Crystals that contain titanium: search for a prescribed formation energy

Calculations with PET-OMat-S in UPET 0.3.1 are carried out on 11 crystals that contain titanium, one at a time, to find one with a formation energy of -0.26 eV/atom, within 0.05 eV/atom.

For all candidates, the mean nearest-neighbour distance has already been calculated. The values are collected below.

```
candidate   structure  mean nearest-neighbour distance (Å)
TiTa2CN2        P-3m1                               2.1787
TiWAs2           Imm2                               2.5670
ZrHfTi2Mo8       P3m1                               2.7643
Mg2ZrTiS6          R3                               2.4723
ZrTi2WC4         R-3m                               2.2029
HfTiCr2N4        P2/m                               2.1095
TiAlW           P-6m2                               2.6476
HfTi5Ga4         P4/m                               2.6244
ZrHfTi2Si8       C222                               2.5987
TiMoSi3Ge        Amm2                               2.6405
Hf3Ti5N4         Amm2                               2.1210
```

The selection of candidates is guided by earlier results for crystals that contain titanium, in which a larger mean nearest-neighbour distance mostly goes with a higher formation energy.

1. The first calculation is carried out for HfTi5Ga4 and yields a formation energy of -0.41 eV/atom.
2. The value lies below the target. The search therefore moves to TiAlW, whose mean nearest-neighbour distance of 2.6476 Å is larger, and obtains -0.04 eV/atom.
3. The value lies above the target. The search therefore moves to TiMoSi3Ge, whose mean nearest-neighbour distance of 2.6405 Å is smaller, and obtains -0.36 eV/atom.

No candidate remains to be evaluated within the expected interval. The results obtained and the selection rule place the mean nearest-neighbour distance of the wanted crystal between 2.6405 Å and 2.6476 Å, and no untried candidate lies there. The nearest value found was -0.36 eV/atom, for TiMoSi3Ge.